Finding the strain along [010] under uniaxial stress that gives PbTeO3 (P2_1/m) the wanted transverse strain

To find at which strain along [010] under uniaxial stress the transverse strain of PbTeO3 (P2_1/m) comes to 0.4 %, within 0.1 %, we ran calculations with r2SCAN in VASP. Runs are possible at -2, -1, +1 and +2 % and at no other setting.

The first run, at -2 %, gives 0.7 %.

So far the result is too high. It is known that a crystal that is stretched in one direction usually shrinks across it, and this points to +1 % as the next setting. That run gives -0.3 %.

Drawing a straight line through the last two results gives about -1.1 % for the target. The closest setting that can be run is -1 %. It gives 0.3 %.

This meets the tolerance, and no further runs are needed.